Which of 12 crystals of four elements has a mean nearest-neighbour distance of 2.406 Å, within 0.030 Å? To answer this, the mean nearest-neighbour distance is calculated for one candidate at a time with PBE in Quantum ESPRESSO 7.5.

Each candidate is listed below together with its mean atomic mass, which is already known.

```
candidate     structure  mean atomic mass (u)
AlInAsP             R3m                  61.9
Al3GaAs2P2           Pm                  45.3
NaLiMn2S4            Pm                  33.5
BaZr2SnO6          Pmm2                  53.4
Sc3GaIn2N6         P31m                  43.2
Al6Co3AgRu2       P-3m1                  54.1
Cs2Cd2Br3Cl3      P-6m2                  83.7
Zn2PbBiP           P4mm                 115.6
LaPb2PS6           C2/m                  77.7
NbWSiC              R3m                  79.2
CsNiP3O9             R3                  30.6
HfTaNbC3           I4mm                  81.4
```

Among crystals of four elements, a higher mean atomic mass has mostly gone with a larger mean nearest-neighbour distance in earlier results, and the choice of candidates is guided by this. The first candidate is LaPb2PS6, with a mean nearest-neighbour distance of 2.459 Å. This is too high, so the next candidate has a lower mean atomic mass: AlInAsP, with 61.9 u. It gives 2.486 Å. The result for AlInAsP moved away from the target, against the rule of thumb, so mean atomic mass is not all that counts. The search continues. Since the result exceeds the target, Al6Co3AgRu2 is chosen next for its lower mean atomic mass of 54.1 u. Its value is 2.509 Å. This goes against the rule of thumb: Al6Co3AgRu2 lies further from the target, showing that mean atomic mass is not the whole story. The search goes on. Since the result exceeds the target, Al3GaAs2P2 is chosen next for its lower mean atomic mass of 45.3 u. Its value is 2.406 Å. The crystal sought has therefore been found, after four runs.